### Reaching a target lattice parameter a in GdPtBi (half-Heusler) by adjusting the share of Gd replaced by La

The target is a lattice parameter a of 6.8395 Å for GdPtBi (half-Heusler), with a tolerance of 0.0100 Å. Runs with r2SCAN in the unnamed plane-wave code are made at different values of the share of Gd replaced by La until it is met. The accessible settings are limited to 0, 25, 50, 75 and 100 %.

Starting at 0 %, the calculation returns 6.7445 Å. The first run used an extreme setting, and its value was too low. Only settings on one side therefore remain. The next run uses 25 %. It gives 6.7953 Å. A linear estimate from the last two results points to about 47 %. The closest setting that can be used is 50 %. It yields 6.8448 Å. With this value the target is reached within the tolerance. The search is complete.

For reference, the runs are listed below. The order follows the sequence of the calculations.

| share replaced (%) | a (Å) |
|---|---|
| 0 | 6.7445 |
| 25 | 6.7953 |
| 50 | 6.8448 |